# Locating a target Young's modulus among crystals that contain indium

The question here is which of 14 crystals that contain indium has a Young's modulus of 100.3 GPa, within 5.0 GPa. The Young's modulus is calculated with PET-OMat-S in UPET, one candidate at a time. For each candidate the volume per atom is already known from earlier calculations. These values are collected below.

```
candidate   structure  volume per atom (Å³)
NaInPtPb        F-43m                21.390
AlIn2AsN4          Pm                14.581
In2CN            R-3m                13.567
InNiCuSn         Pmm2                17.784
AlIn2BiAs2         Cm                30.453
AlIn4SbAs4         P1                29.547
Al3In3Ni2        P2/m                18.073
In2BSb2As        P3m1                27.814
In8As3N5           Pm                20.276
La2GaIn        P4/mmm                28.964
Al2Ga3InN6         R3                11.986
AlIn3Sb3As         Pm                32.959
Ga2InP3          Imm2                22.596
AlIn4P2N3         R3m                18.550
```

The choice is guided by a trend seen in earlier results for crystals that contain indium: a larger volume per atom mostly comes with a lower Young's modulus. We begin with In2CN, which gives 187.2 GPa. The value lies above the target, so the next candidate should have a larger volume per atom. We choose Ga2InP3 (22.596 Å³) and obtain 101.6 GPa. This is the crystal we wanted, and the search ended after two runs.